**Locating a chosen net spin moment per atom among crystals of space group P4/mmm**

Among 11 crystals of space group P4/mmm, we seek one with a net spin moment per atom of 1.56 μB within 0.07 μB. The calculations use r2SCAN as implemented in VASP, one candidate at a time. The crystal structures were relaxed beforehand with PBEsol.

The table gives the density of states near the Fermi level of the candidates, taken from earlier calculations.

| candidate | DOS within 0.2 eV of the Fermi level (states/eV per atom) |
|---|---|
| FeCo2Cu | 0.5 |
| BaHfFe2O6 | 0.4 |
| Fe4Co3Rh | 0.5 |
| La2TiFeO6 | 0.3 |
| Fe2PdPt | 0.6 |
| TiRuBi2O6 | 0.4 |
| BaMn2SnO6 | 0.2 |
| MnFe2NiPt2 | 0.6 |
| ScRuBi2O6 | 0.3 |
| LaFe2BiO6 | 0.4 |
| Sr2IrSnO6 | 0.2 |

Previous results on crystals of space group P4/mmm indicate that the net spin moment per atom is mostly larger where the density of states near the Fermi level is higher. The search relies on this trend.

We compute LaFe2BiO6 first and obtain 0.75 μB.

Since the value is below the target, we try FeCo2Cu, with a higher density of states near the Fermi level of 0.5 states/eV per atom. This gives 1.59 μB.

The target, 1.56 μB, is thus met by this crystal. In total the search took two runs.